Search over share of Al replaced by B for a target maximum zone-centre vibration frequency of AlN (wurtzite)

To find out which share of Al replaced by B brought the maximum zone-centre vibration frequency of AlN (wurtzite) to 1091.13 cm⁻¹ (within 20.00 cm⁻¹), I did a series of calculations in VASP 6.6.1 with PBEsol. I was limited to runs at 0, 25, 50, 75 and 100 %, so no intermediate settings were tried.

The first run, at 100 %, gave 1143.90 cm⁻¹.

The result from the first run, made at an end setting, was too high. Because no setting existed past that end, the search could only continue in one direction, and 75 % gave 1058.96 cm⁻¹. Neither 75 % nor 100 % gave a result within the tolerance, although these two neighbouring settings straddled 1091.13 cm⁻¹. Interpolating linearly between them gave about 84 %. Of the two, 75 % came closest with 1058.96 cm⁻¹.